Choosing the share of Se replaced by Te that gives Pt2SnSe4S2 (single layer) its target band gap

We seek the share of Se replaced by Te at which Pt2SnSe4S2 (single layer) has a band gap of 1.090 eV (tolerance 0.030 eV). The band gap is calculated with PBEsol, using Quantum ESPRESSO 7.5. Restrict the search to 0, 25, 50, 75 and 100 %, since these are the only settings at which runs can be carried out.

We start at 25 % and obtain 1.478 eV. Too high, but the direction cannot be judged from one point. A second run at 0 % gives 1.689 eV. A straight line through the last two runs reaches the target at about 71 %. The nearest available setting is 75 %, which gives 1.155 eV.

The step was in the correct direction yet fell short, so we move further, to 100 %, and obtain 1.069 eV. This falls within the tolerance, which ends the search. Exactly 1.090 eV corresponds, by interpolation, to about 93.9 %.